Among 12 crystals that contain tantalum, we look for a formation energy of -0.51 eV/atom. A deviation of up to 0.09 eV/atom is accepted. Candidates are calculated one by one with r2SCAN, using VASP. Earlier calculations give the mean nearest-neighbour distance of each candidate:

| candidate | structure | mean nearest-neighbour distance (Å) |
|---|---|---|
| TiTaSi2 | P4/mmm | 2.5518 |
| TaP | rock salt | 2.5229 |
| TaN | wurtzite | 1.9664 |
| Ta3Mo4 | C2/m | 2.7437 |
| TaWSiC | R3m | 2.2719 |
| Ta8NbWC10 | P2/m | 2.2214 |
| TaSn2BiO6 | R-3 | 2.1026 |
| Sr2TaBiO6 | P4/mmm | 2.2307 |
| Ti2TaNbCu2Ru2 | Pmm2 | 2.6464 |
| LuTa2AlO8 | P2 | 1.9338 |
| Ta2NbN3 | P3 | 2.0849 |
| TaCu3Se4 | I-42m | 2.4152 |

Earlier results for crystals that contain tantalum give a useful rule. A larger mean nearest-neighbour distance mostly comes with a higher formation energy. So the mean nearest-neighbour distance guides the choice.

1. First candidate: TiTaSi2. Result: -0.28 eV/atom.
2. Too high. We move to a smaller mean nearest-neighbour distance and pick TaP, whose mean nearest-neighbour distance is 2.5229 Å. This gives -0.46 eV/atom.

So this is the crystal we were looking for.